# Screening crystals that contain zinc for effective hole mass

The aim is a crystal among 11 crystals that contain zinc whose effective hole mass is 2.7 mₑ, within 0.1 mₑ. The effective hole mass is obtained with LDA in GPAW for one candidate after another. Geometries were taken from a prior relaxation with r2SCAN.

The table lists the minimum direct gap of each candidate from earlier calculations.

```
candidate   structure  minimum direct gap (eV)
K6ZnTe4        P6_3mc                      1.4
ZnPb3Se2S2       P3m1                      1.5
CdZnS2          P-4m2                      1.2
Zn2AgBO4        I-42m                      1.3
Zn2CdSe3       Cmc2_1                      0.8
Zn2CdTe3       Cmc2_1                      0.8
ZnCdSeS          P3m1                      0.5
Zn2GeSnO6          R3                      1.5
ZnGe2O5           P-1                      2.1
ZnSiAs2         I-42d                      1.0
Zn2CdS3        Cmc2_1                      1.5
```

Earlier data on crystals that contain zinc show that the effective hole mass is mostly larger where the minimum direct gap is larger. This holds for crystals that contain zinc and directs the search. Zn2CdS3 comes first and gives an effective hole mass of 0.4 mₑ. This is too low, so a crystal with a larger minimum direct gap is next: ZnGe2O5, at 2.1 eV. It gives 2.7 mₑ. This crystal meets the target of 2.7 mₑ, so the search stops here.